**Crystals of space group R-3m: selection of a crystal with a given elastic constant C13**

This search concerns 12 crystals of space group R-3m, of which one with an elastic constant C13 within 3.0 GPa of 92.8 GPa is to be found. Each candidate is evaluated separately in MACE with MACE-MPA-0.

The following values of mean nearest-neighbour distance were taken from earlier calculations on the candidates.

```
candidate   mean nearest-neighbour distance (Å)
AlIn4N5                                   2.277
BaMgS2                                    2.853
Al4Rh                                     2.640
Y2Ga3N5                                   2.239
Li2ScTaIr4                                2.620
InCu3O2                                   1.944
BaAu4Sb2                                  2.862
LuCuO2                                    1.937
Mg6SnO7                                   2.149
CaLi4HgSn2                                2.845
Eu2TeO                                    2.782
CaMgS2                                    2.699
```

The choice of candidates is guided by earlier results for crystals of space group R-3m, in which a larger mean nearest-neighbour distance mostly goes with a lower elastic constant C13.

The search begins with Eu2TeO, giving 39.2 GPa. As the last result is too low, Mg6SnO7, with a smaller mean nearest-neighbour distance (2.149 Å), was calculated next and gave 64.8 GPa. To bring the value up, the next pick had a smaller mean nearest-neighbour distance. It was LuCuO2, whose mean nearest-neighbour distance was 1.937 Å, and the result was 92.8 GPa. With this result inside the tolerance, the search among the crystals was concluded after three runs.